This part of the data set asks at which pressure the lattice parameter c of CoRuSi4 (P4/mmm) reaches 6.0764 Å, within 0.0020 Å. The answer comes from calculations with MACE-MPA-0 in MACE. The data set contains runs for 0, 4, 8 and 16 GPa, and for no other settings.

Starting at 0 GPa, the calculation gives 6.0864 Å.

The current value is too high, and pressure usually shortens the lattice parameters. The search therefore moves to 4 GPa, which gives 6.0763 Å. That lies close enough to the target of 6.0764 Å, so no further runs are needed.